**Finding the pressure that gives AlB3PN3 (Imm2) the wanted minimum direct gap**

This section looks for the pressure that brings the minimum direct gap of AlB3PN3 (Imm2) to 2.272 eV within 0.009 eV. Each run is an optB88-vdW calculation in CP2K 2026.2. We did not relax the structures with the same method. They had already been relaxed with rev-vdW-DF2. The available settings are 0, 1.5, 3, 4.5 and 6 GPa. Nothing in between can be computed.

At 1.5 GPa, our first calculation gives 2.203 eV.

We are below the target and do not yet know which way to go, so we also run at 3 GPa. That gives 2.156 eV.

Drawing a straight line through the last two results, the target lies near −0.7 GPa. The nearest available setting, 0 GPa, gives 2.267 eV.

The result lies within the tolerance, which completes the search.